Dependence of the mean nearest-neighbour distance of AlAs (zinc blende) on the biaxial strain in the (001) plane

At what biaxial strain in the (001) plane does the mean nearest-neighbour distance of AlAs (zinc blende) come to 2.4701 Å, within 0.0008 Å? To find out, calculations were run with PBEsol in CP2K. Calculations are available only at the settings -1, -0.5, 0, +0.5 and +1 %.

The initial run is made at 0 % and gives 2.4784 Å. The value so far is too high. Since stretching a crystal usually moves its atoms apart, the next run used -0.5 %, which gave 2.4742 Å. A straight line through the last two runs reaches the target at about -0.99 %. The nearest available setting is -1 %, which gives 2.4700 Å. The result falls within the tolerance, which ends the search after three runs.

The complete sequence of runs is shown in the table that follows, from first to last.

```
strain (%)	mean nearest-neighbour distance (Å)
0	2.4784
-0.5	2.4742
-1	2.4700
```